We searched 10 films with (110) faces that contain selenium for a crystal whose surface energy equals 0.554 J/m² to within 0.020 J/m², calculating one candidate at a time with PET-MAD-S 1.6 in UPET.

For each candidate, the mean nearest-neighbour distance was already available from earlier calculations and is listed here.

| candidate | crystal structure | film | mean nearest-neighbour distance (Å) |
|---|---|---|---|
| MgSe(110) | rock salt | 7.8 Å | 2.572 |
| InAgSe2(110) | I-42d | 12.9 Å | 2.584 |
| ZnBeSe2(110) | I-42d | 9.7 Å | 2.252 |
| Ta4SeS(110) | P4mm | 7.1 Å | 2.593 |
| Pb2TeSe(110) | P4mm | 12.7 Å | 2.907 |
| InCuSe2(110) | I-42d | 8.2 Å | 2.417 |
| GaInSe2(110) | P4/mmm | 8.5 Å | 2.803 |
| AgSe(110) | zinc blende | 8.3 Å | 2.514 |
| Pb4TeSe2S(110) | P4mm | 15.4 Å | 2.890 |
| In2Se3(110) | Imm2 | 3.9 Å | 2.521 |

For films with (110) faces that contain selenium, previous results indicated that a larger mean nearest-neighbour distance was mostly accompanied by a lower surface energy. This trend was used to choose the next candidate.

The search began with Pb2TeSe(110), which gave 0.146 J/m².

The result was too low, so a crystal with a smaller mean nearest-neighbour distance was chosen next: Ta4SeS(110), with a mean nearest-neighbour distance of 2.593 Å. It gave 1.550 J/m².

From the last two results, a straight line indicated a mean nearest-neighbour distance of about 2.816 Å. Of the crystals not yet calculated, GaInSe2(110) (2.803 Å) was closest and gave 0.317 J/m².

No further candidate was calculated. Taken together, the results and the search rule indicated mean nearest-neighbour distance between 2.593 Å and 2.803 Å for the wanted crystal, yet no untried candidate had a value there. Of all the results, that of GaInSe2(110) came closest, with 0.317 J/m².